Here we search 12 films that contain gallium for an ionisation energy of 5.15 eV, allowing 0.07 eV either way. Every calculation is an optB88-vdW run in SIESTA, made for one candidate before moving on. The crystal structures had been relaxed beforehand with PBEsol.

From earlier calculations, the band gap of each candidate is already known, as listed below.

| candidate | crystal structure | film | band gap (eV) |
|---|---|---|---|
| Ga2InAs3(11-20) | P3m1 | 6.2 Å | 0.38 |
| GaInSbAs(11-20) | P3m1 | 6.5 Å | 0.69 |
| GaBP2(11-20) | P3m1 | 7.0 Å | 1.00 |
| Ga2O3(100) | C2/m | 11.9 Å | 2.15 |
| GaIn3N4(010) | Cm | 3.4 Å | 1.36 |
| Ga2InP3(010) | Imm2 | 11.8 Å | 0.90 |
| AlGa2In2P5(010) | Imm2 | 4.0 Å | 1.70 |
| GaIn2As3(100) | I-4m2 | 4.2 Å | 1.24 |
| Al2GaAs3(11-20) | P3m1 | 4.0 Å | 1.90 |
| Al3GaO6(0001) | – | 9 Å, Ga at the surface | 4.06 |
| GaIn2P3(11-20) | P3m1 | 8.1 Å | 1.34 |
| GaInSbP(11-20) | R3m | 8.4 Å | 0.90 |

Among films that contain gallium, a larger band gap has mostly gone with a higher ionisation energy in earlier results, and this guides which candidate to try. The search opens with GaIn2P3(11-20), which gives 5.29 eV. Too high, so a smaller band gap is wanted. We take GaIn2As3(100) (1.24 eV), which yields 5.14 eV. That matches the target of 5.15 eV, so this crystal is the one sought.